The task is to find, among 10 crystals of three elements, one with a band gap of 2.72 eV, within 0.10 eV. Candidates are calculated one by one with LDA in the unnamed code. The following table gives the mean atomic mass, known in advance, for all candidates:

| candidate | structure | mean atomic mass (u) |
|---|---|---|
| ScGa7N8 | Cm | 40 |
| BiFeO3 | R3m | 63 |
| HgCdSe2 | R3m | 118 |
| LiNbO3 | R-3c | 30 |
| Bi2Te2S | R3m | 141 |
| ZnSnO3 | R-3 | 46 |
| CsSnI3 | cubic perovskite | 126 |
| LiBH4 | P6_3mc | 4 |
| LiTaO3 | Pnma | 47 |
| GeSb2Te4 | I-4m2 | 118 |

We rely on a trend seen in crystals of three elements. There, the band gap is mostly smaller when the mean atomic mass is higher. The trend applies only to crystals of three elements.

The search begins with ZnSnO3. The result is 1.61 eV. This is too low. The next candidate should have a lower mean atomic mass. LiNbO3, at 30 u, gives 2.64 eV. This crystal meets the target. No further candidates are needed.